Screening crystals that contain calcium for a specified minimum direct gap

Aim: to find which of 11 crystals that contain calcium has a minimum direct gap of 0.917 eV, within 0.100 eV. The minimum direct gap is calculated with LDA in SIESTA 5.4.2, one candidate at a time. No relaxation was performed at this stage. The structures had already been relaxed with PBEsol.

Below is the known mean atomic mass of every candidate.

| candidate | structure | mean atomic mass (u) |
|---|---|---|
| BaCaSn2O6 | P4/mmm | 51.1 |
| Ba2CaSn3O9 | Cmmm | 54.3 |
| CaSnO3 | cubic perovskite | 41.4 |
| CaHfO3 | P4mm | 53.3 |
| CaCO3 | Pnma | 20.0 |
| Rb2CaHfSe4 | C2/m | 88.2 |
| Ca2SiO4 | Pnma | 24.6 |
| Ca3Li3SbAsP | P-6 | 41.0 |
| Ba2SrCaTi4O12 | I4/mmm | 39.3 |
| Ca5As3H | P6_3/mcm | 47.4 |
| CaZrMoO6 | P312 | 35.9 |

Earlier results for crystals that contain calcium show that those with a higher mean atomic mass mostly have a smaller minimum direct gap. This guides the choice of candidates.

The first candidate is CaSnO3, and its minimum direct gap comes out at 2.310 eV.

Above target. Next: Ba2CaSn3O9, higher mean atomic mass (54.3 u). Result: 1.029 eV.

The result exceeds the target. The next candidate therefore has a higher mean atomic mass: Rb2CaHfSe4 (88.2 u), which gives 0.932 eV.

This crystal is therefore the one sought, and no further candidates are examined.